For Nb (bcc), the Fermi velocity depends on the pressure. The aim is to find the setting that gives 5.99 ×10⁵ m/s within a tolerance of 0.02 ×10⁵ m/s, and r2SCAN calculations in GPAW 26.7.0 are used for this. Only a limited set of settings is available for the calculations, namely 0, 4, 8 and 12 GPa.

First, the calculation is carried out at 0 GPa. The result is 5.84 ×10⁵ m/s.

The first run is made at an extreme setting and yields a value that is too low. The remaining settings all lie on one side of it, so 4 GPa is chosen next. The result is 5.98 ×10⁵ m/s.

With 5.98 ×10⁵ m/s at 4 GPa, the result lies within the tolerance, and the search is ended after two runs.